## Biaxial strain in the (0001) plane required for a target mean nearest-neighbour distance of LiNbNCl (P-6m2)

Target: a mean nearest-neighbour distance of 2.270 Å for LiNbNCl (P-6m2), within 0.001 Å, set by biaxial strain in the (0001) plane. Runs use r2SCAN+D3(BJ) in the unnamed plane-wave code. Runs can be performed at 0, +0.8, +1.6 and +2.4 % and at no other setting.

Starting at 0 % gives 2.247 Å. The value so far is too low. Since stretching a crystal usually moves its atoms apart, the next setting is +0.8 %, which gives 2.255 Å. A straight line through the last two runs reaches the target at about +2.30 %. The nearest available setting, +2.4 %, gives 2.270 Å. This meets the target within the tolerance, and no further runs are needed.